Which of these 11 crystals that contain aluminium has a minimum direct gap of 1.35 eV, within 0.10 eV? To find out, I calculate the minimum direct gap for one candidate at a time with PBEsol in the unnamed code. The table below lists the formation energy for each candidate, taken from earlier calculations.

| candidate | structure | formation energy (eV/atom) |
|---|---|---|
| SrAlGaSe4 | P4/nbm | -1.148 |
| Al5In3N8 | Cm | -0.839 |
| AlGa3O6 | R3 | -2.214 |
| Al5SbAs2P2 | Imm2 | -0.398 |
| Al7Sb2As4P | R3m | -0.326 |
| MgAl4As4Se | R3m | -0.569 |
| ZnAlCuSe3 | Cm | -0.611 |
| Mg2AlAuTe4 | I-42m | -0.517 |
| AlIn2BN4 | Cm | -0.307 |
| Al2Ga4SbP5 | Pm | -0.350 |
| Al2Ga2GeO8 | C2/m | -2.313 |

The choice was guided by earlier results for crystals that contain aluminium, where those with a higher formation energy mostly had a smaller minimum direct gap. Starting with Mg2AlAuTe4, the result was 1.15 eV. That is too low, so the next candidate has a lower formation energy: ZnAlCuSe3, with -0.611 eV/atom. It gave 0.56 eV. The result for ZnAlCuSe3 did not follow the rule of thumb and moved away from the target. The formation energy is clearly not the only thing that matters, so I kept going. Since the result is below the target, I moved to a lower formation energy and took Al5In3N8 (-0.839 eV/atom), which gave 1.40 eV. That matches the target of 1.35 eV within the tolerance, so this is the crystal I was looking for. It took three runs to find it.